The aim is to find the pressure that brings the volume per atom of BaSrZr2O6 (P4/mmm) to 14.46 Å³ within 0.03 Å³, using PBE calculations performed in Quantum ESPRESSO 7.5. The available runs are restricted to the settings 0, 2, 4, 6 and 8 GPa.

The search starts at 0 GPa, where the result is 14.83 Å³. As the current value is too high and pressure lowers the volume per atom, the search moves to 4 GPa. The result there is 14.47 Å³. The result agrees with the target of 14.46 Å³ within the tolerance, so no further run is needed.